Target: volume per atom of SrCoSO (Pmmm) equal to 17.426 Å³ (tolerance 0.070 Å³). Varied: pressure. Method: PBE, VASP 6.6.1. The data set contains runs at 0, 2, 4 and 6 GPa and at no other settings.

Starting value: 18.432 Å³ at 0 GPa.

The current value is too high. Since pressure lowers the volume per atom, the next setting is 2 GPa, which gives 17.893 Å³.

From the last two points, a straight line predicts the target at about 3.7 GPa. Running at 4 GPa, the nearest available value, gives 17.414 Å³.

The result matches 17.426 Å³ within the tolerance. The search ends after three runs.